Finding the pressure at which AlBP2 (P-4m2) reaches a wanted lattice parameter a

For AlBP2 (P-4m2), we ask which pressure gives a lattice parameter a of 3.4169 Å, with a tolerance of 0.0090 Å, and answer it with PBEsol runs in GPAW 26.7.0. Runs can be performed at 0, 5, 10, 15 and 20 GPa, but not at any intermediate setting.

A first run at 0 GPa gives 3.4723 Å.

So far the value is too high. We know that pressure usually shortens the lattice parameters, so the search continues with 10 GPa and obtains 3.3749 Å.

By a linear estimate the target lies near 5.7 GPa. The nearest setting we can use is 5 GPa, which gives 3.4200 Å.

The result falls within the tolerance, and no further runs are needed.